Aim: find the strain along [001] under uniaxial stress at which NbIr2RuO8 (Cmm2) has a transverse strain of -0.36 %, within 0.06 %. Calculations with PBE in the unnamed plane-wave code. Runs can be set up at -1.6, -0.8, +0.8 and +1.6 %. Intermediate settings are not possible.

Run 1, at +1.6 %, gives -0.63 %.

So far the value is too low. The next run uses -0.8 %, chosen because a crystal that is stretched in one direction usually shrinks across it. It gives 0.31 %.

A straight line through the last two runs reaches the target at about +0.91 %. Nearest available setting +0.8 %: -0.32 %.

That meets the target -0.36 % within tolerance. Search stopped after three runs.